Which of the crystals that contain cadmium has the wanted Young's modulus

Task: among 12 crystals that contain cadmium, find one with a Young's modulus of 85.8 GPa, within 2.0 GPa. The Young's modulus is calculated one candidate at a time with PBE in the unnamed plane-wave code. Known from earlier calculations, the volume per atom values of the candidates are as follows.

| candidate | structure | volume per atom (Å³) |
|---|---|---|
| YCd4PO4 | P4/mmm | 16.928 |
| MgZnCd2O4 | Amm2 | 15.105 |
| GaInCdSe4 | I-4 | 28.370 |
| ZnCd3S4 | Pmm2 | 24.426 |
| CdPbS2 | R-3m | 23.763 |
| ZnCdSnO4 | Pmma | 13.344 |
| ZnCd3Se4 | P-43m | 28.067 |
| MgZn2CdTe4 | P-4m2 | 32.360 |
| ZnCd5SeS5 | P3m1 | 25.632 |
| CdTe | wurtzite | 36.269 |
| MgZn3Cd2O6 | P31m | 13.698 |
| YCd4AsO4 | P4/mmm | 17.396 |

Among crystals that contain cadmium, those with a larger volume per atom mostly have a lower Young's modulus, according to earlier results. The choice follows that. A first run on ZnCd3Se4 returns a Young's modulus of 46.4 GPa. The last result is below the target, so the search moves to a smaller volume per atom. YCd4AsO4, with 17.396 Å³, gives 85.7 GPa. That matches 85.8 GPa within the tolerance, so this is the crystal.